Tuning the transverse strain of TiO2 (P4_2/mnm) by varying the strain along [100] under uniaxial stress

Which strain along [100] under uniaxial stress brings the transverse strain of TiO2 (P4_2/mnm) to -0.369 % within 0.080 %? PBEsol runs in VASP decide it. Choice of setting is restricted to -2, -1, +1 and +2 %.

The first setting, -1 %, gives 0.381 %. Because a crystal that is stretched in one direction usually shrinks across it and the current value is too high, +2 % is tried next. It gives -0.772 %.

By a linear estimate the target lies at about +1.0 %. Next run at +1 %, the nearest setting: -0.385 %. The target of -0.369 % is met within tolerance, so the search stops here.

The runs are collected in the table below, earliest first.

```
strain (%)  transverse strain (%)
-1                          0.381
2                          -0.772
1                          -0.385
```